This workflow searches for the biaxial strain in the (001) plane that brings the band gap of Cs2Sn2Br3Cl3 (Pmm2) to 0.59 eV (tolerance 0.02 eV). Each run is a PBEsol calculation in VASP. Runs are possible at -1.2, 0, +1.2 and +2.4 % and at no other setting.

We start at 0 %, which gives 0.39 eV.

The value is below the target. With only one point, the direction is not yet known, so the next run is at +1.2 %, giving 0.45 eV.

This moves towards the target without reaching it. Continuing in the same direction, +2.4 % gives 0.58 eV.

This lies within the tolerance, so the search ends.